# LuB2 (P6/mmm): locating the biaxial strain in the (0001) plane that yields a chosen density

This entry records a search for the biaxial strain in the (0001) plane at which LuB2 (P6/mmm) has a density of 9.810 g/cm³, to within 0.010 g/cm³. All runs use r2SCAN in VASP 6.6.1. No settings other than -1.5, -1, -0.5 and 0 % could be computed in this series.

The initial run at -1 % returned 9.886 g/cm³. Since the value so far is too high and stretching a crystal usually lowers its density, the search continued with 0 %. This run gave 9.728 g/cm³.

A straight line through the last two runs reaches the target at about -0.52 %. The nearest available setting, -0.5 %, gave 9.807 g/cm³. This result falls within the accepted tolerance around the target of 9.810 g/cm³. No further setting was tested.